### Tuning the mean nearest-neighbour distance of AlBAsN (P-6m2) through the strain along [11-20] under uniaxial stress

I looked for the strain along [11-20] under uniaxial stress at which AlBAsN (P-6m2) has a mean nearest-neighbour distance of 1.873 Å, within 0.001 Å. The runs used PBE+D3(BJ) in GPAW. Keep in mind that the settings are limited to -2, -1, 0, +1 and +2 %.

At 0 %, the result was 1.881 Å. The value is too high. From physics, stretching a crystal usually moves its atoms apart. So the next run uses -2 %. The result is 1.865 Å.

Drawing a straight line through the last two points gives about -1.0 %. The closest I could run was -1 %, which gave 1.873 Å. This lies within the tolerance of the target. The search took three runs.